The target is a density of 6.09 g/cm³ for Ga2InN3 (Cm), with a tolerance of 0.03 g/cm³. The setting varied is the biaxial strain in the (001) plane. Each run uses PET-OMat-S in UPET 0.3.1. Calculations are available only at -3, -1.5, 0, +1.5 and +3 %.

Run 1 is at -3 % and gives 6.53 g/cm³. A result that is too high calls for a change of setting. The change is chosen because stretching a crystal usually lowers its density. -1.5 % is taken next. It yields 6.38 g/cm³. The last two runs define a straight line. It meets the target at about +1.4 %. The next run is at +1.5 %, the nearest available setting, and gives 6.10 g/cm³. This value is close enough to the target. The search is complete.